### Matching a desired isotopically pure lattice thermal conductivity at 300 K across crystals of space group Pnnm

We seek, among 9 crystals of space group Pnnm, a crystal whose isotopically pure lattice thermal conductivity at 300 K equals 38.4 W/(m K) to within 0.6 W/(m K), calculating the isotopically pure lattice thermal conductivity at 300 K of each candidate in turn with VASP 6.6.1 using PBEsol. Previous calculations have established the Debye temperature for each candidate, and the table that follows gathers these results.

```
candidate  elastic Debye temperature (K)
RuSe2                             419.94
FeSe2                             486.32
OsAs2                             434.62
FeAs2                             534.06
RuAs2                             478.36
FeP2                              794.57
OsSe2                             382.67
OsP2                              558.71
RuP2                              655.95
```

For crystals of space group Pnnm, earlier results show that the Debye temperature and the isotopically pure lattice thermal conductivity at 300 K mostly rise together, with a higher Debye temperature usually coinciding with a higher isotopically pure lattice thermal conductivity at 300 K, and the search made use of this. FeP2 is taken as the first candidate and yields 81.1 W/(m K). As the result exceeds the target, the search turns to a crystal with a lower Debye temperature, namely OsAs2 (434.62 K), and obtains 31.5 W/(m K). A straight line through the last two results puts the target at a Debye temperature of about 484.69 K. Of the remaining candidates, FeSe2 comes nearest with 486.32 K, and it gives 35.5 W/(m K). Joining the last two results by a straight line suggests a Debye temperature near 523.80 K. The nearest remaining candidate is FeAs2, with 534.06 K, for which the result is 38.3 W/(m K). This value matches the target of 38.4 W/(m K) within the tolerance, so this crystal is the one sought.